Setting the mean nearest-neighbour distance of Pb2SeS (P4/mmm) by means of the pressure

At what pressure does the mean nearest-neighbour distance of Pb2SeS (P4/mmm) come to 3.023 Å, within 0.003 Å? Calculations with PBE in ABINIT 10.8.3 provide the answer. Only a fixed set of settings could be run, namely 0, 1, 2, 3 and 4 GPa.

My first calculation was made at 0 GPa and gave 3.058 Å. The last result was too high, and because pressure usually brings the atoms closer together, the following run used 2 GPa. It returned 3.021 Å. This is within the tolerance, so the search ended there after two runs. An interpolation between the runs places the exact value of 3.023 Å at about 1.89 GPa.